Calculations with Tersoff in LAMMPS are used to find the share of C replaced by Si that brings the lattice parameter a of C (diamond) to 5.111 Å, within 0.090 Å. Calculations can be done at 0, 37.5, 62.5, 87.5 and 100 % and at no other setting.

The first value, obtained at 0 %, is 3.566 Å. A value that is too low at the outermost setting leaves a single direction open. The search therefore continues with 62.5 % and obtains 4.637 Å. A straight line through the two latest results crosses the target near 90 %. The closest available setting is 87.5 %, and it yields 5.139 Å. The result lies close enough to 5.111 Å, so the search stops after three runs.